Crystals that contain oxygen: search by maximum atomic orbital moment

Target: a maximum atomic orbital moment of 0.074 μB ± 0.003 μB, among 13 crystals that contain oxygen. Each maximum atomic orbital moment is calculated individually with r2SCAN+SOC in VASP 6.6.1. Before these calculations, all structures had been relaxed with r2SCAN.

Previous calculations provide the maximum atomic spin moment of every candidate, as listed below.

| candidate | max. spin moment of an atom (μB) |
|---|---|
| TiGaO3 (R3c) | 0.89 |
| Sr2ZrRuO6 (I4/m) | 1.46 |
| BaFe2SnO6 (P4/mmm) | 3.40 |
| MnO (wurtzite) | 4.50 |
| VO2 (P4_2/mnm) | 1.11 |
| Ca2LiRuO6 (I4/m) | 0.73 |
| Sr2LiRuO6 (I4/m) | 0.71 |
| CaMnO2 (P4/mmm) | 4.55 |
| Sr2LuFeO6 (Fm-3m) | 2.57 |
| NiO (CsCl type) | 1.48 |
| ZnCuSn2O6 (R3) | 0.67 |
| SrVO3 (cubic perovskite) | 1.01 |
| Ba2TaFeO6 (P4/mmm) | 3.98 |

Previous results for crystals that contain oxygen show maximum atomic spin moment and maximum atomic orbital moment moving in opposite directions in most cases, with a larger maximum atomic spin moment usually paired with a smaller maximum atomic orbital moment. This guides the selection. Starting with SrVO3, we obtain a maximum atomic orbital moment of 0.021 μB. That is too low, so a crystal with a smaller maximum atomic spin moment comes next: ZnCuSn2O6, with a maximum atomic spin moment of 0.67 μB. It gives 0.078 μB. A linear estimate from the last two results points to a maximum atomic spin moment near 0.69 μB. The closest remaining candidate is Sr2LiRuO6, at 0.71 μB, with a result of 0.075 μB. With this result, the sought crystal is found and the search is complete.